## Search over biaxial strain in the (0001) plane for a target mean nearest-neighbour distance in WS2 (P6_3/mmc)

We search for the biaxial strain in the (0001) plane at which the mean nearest-neighbour distance of WS2 (P6_3/mmc) reaches 2.399 Å within 0.001 Å, using PET-OMAD-S+D3(BJ) calculations in UPET 0.3.1. The available settings are limited to -1.5, 0, +1.5 and +3 %.

Our starting point is +3 %, with a result of 2.409 Å.
We know that stretching a crystal usually moves its atoms apart. As the present value is too high, the search continues with +1.5 % and obtains 2.399 Å.
The result meets the target of 2.399 Å within the tolerance, so the search stops after two runs.